This search looks for the pressure that brings the lattice parameter a of CdSe (wurtzite) to 4.2112 Å (tolerance 0.0050 Å). Calculations use PBEsol in VASP. The available settings are limited to 0, 1, 2 and 4 GPa, and the answer must be sought among these.

The first run, at 0 GPa, gives 4.3081 Å. With the value too high and knowing that pressure usually shortens the lattice parameters, we step over to 2 GPa. That run gives 4.2564 Å. A straight line through the last two runs hits the target at about 3.7 GPa. The nearest available setting is 4 GPa, which gives 4.2117 Å. This falls within the tolerance of the target, and the search ends after three runs.